Which of the crystals that contain aluminium has the wanted effective hole mass

Out of 13 crystals that contain aluminium, we want one whose effective hole mass comes to 0.10 mₑ, with a tolerance of 0.02 mₑ. The effective hole mass is computed with LDA in FLEUR MaX-R8.1, one candidate after another. Structure relaxation was done beforehand, using PBEsol.

From earlier calculations we already know the band gap of every candidate. The values are collected here:

```
candidate           band gap (eV)
AlGa3AsP3 (R3m)              1.17
Al3Sb2As (Imm2)              0.99
Al2InN3 (I-4m2)              1.77
GaAl3N4 (P-43m)              3.35
Sc2AlInN4 (I-4m2)            1.31
Al2GaN3 (I-4m2)              3.18
Y2Al4GaInN8 (C2/m)           0.74
AlAs (zinc blende)           1.36
Al2GaInN4 (P-42m)            1.94
Sc3Al2InN6 (Cm)              0.62
AlInAs2 (P-4m2)              0.50
AlSb (zinc blende)           1.16
AlInAsP (R3m)                0.63
```

For crystals that contain aluminium, earlier results suggest that the band gap and the effective hole mass rise together: a larger band gap mostly means a larger effective hole mass. The choice of candidate follows this rule.

The search begins with Al2GaN3. Its effective hole mass is 0.61 mₑ.

The value is above the target, so we go to a smaller band gap. Al3Sb2As, with 0.99 eV, gives 0.18 mₑ.

A straight line through the last two results puts the target at a band gap of about 0.58 eV. Among the remaining candidates, Sc3Al2InN6 comes nearest (0.62 eV), and it gives 0.36 mₑ.

The result for Sc3Al2InN6 breaks the rule of thumb, a reminder that the band gap is not the only factor. The search continues. Since the result is too high, the next candidate should have a smaller band gap. We take AlInAs2 (0.50 eV) and get 0.09 mₑ.

This crystal meets the target of 0.10 mₑ within the tolerance, so we stop after four runs.